**A screen of crystals of space group P4/mmm that contain gold for a chosen elastic constant C44**

The search covers 10 crystals of space group P4/mmm that contain gold. Target: an elastic constant C44 of 80.0 GPa, within 2.0 GPa. Each run is one MACE-MPA-0 calculation in MACE 0.3.16 for one candidate. Each candidate's formation energy has been calculated before. The values are listed below.

| candidate | formation energy (eV/atom) |
|---|---|
| FeNiAu2 | 0.1492 |
| LaTi2AuO6 | −2.7299 |
| Cs2AuAsI6 | −0.8587 |
| V2CoAu | 0.0402 |
| Cs2AuSbI6 | −0.9057 |
| Cs2AuPI6 | −0.7845 |
| Cs2AuBiI6 | −0.9361 |
| Ca2ScAuO4 | −2.2650 |
| Mn2GaAu | −0.0541 |
| Au6PdPt | −0.0199 |

In crystals of space group P4/mmm that contain gold, formation energy and elastic constant C44 mostly rise together: a higher formation energy goes with a higher elastic constant C44. Earlier results show this, and we use it here. First candidate: Cs2AuBiI6. Result: 5.2 GPa. Since the result is too low, we choose a crystal with a higher formation energy. This is FeNiAu2, at 0.1492 eV/atom. Its result is 81.4 GPa. So this is the crystal we were looking for.